For BiTeCl (P6_3mc), I want to know at which biaxial strain in the (0001) plane the band gap equals 1.113 eV to within 0.010 eV. I run Quantum ESPRESSO with PBE+D3 at a series of settings to find out. For the structures I used geometries previously relaxed with PBE+D3(BJ). For this question I am limited to the settings -0.8, 0, +0.8 and +1.6 %, and I cannot place runs between them.

I started at 0 %, which gives 1.214 eV.

The value is too high so far. With only one point the direction is unknown, so next I calculated at -0.8 % and got 1.288 eV.

On a linear estimate through the last two runs, the target lies at about +1.09 %. I used +0.8 %, the nearest available, and obtained 1.152 eV.

A straight line through the last two runs reaches the target at about +1.26 %. The nearest available setting is +1.6 %, which gives 1.089 eV.

No setting meets the tolerance. The target of 1.113 eV lies between the results for +0.8 % and +1.6 %, which are neighbours among the available settings, but neither result is close enough. The closer of the two is +1.6 %, at 1.089 eV. A straight line between the two results reaches the target at about +1.30 %.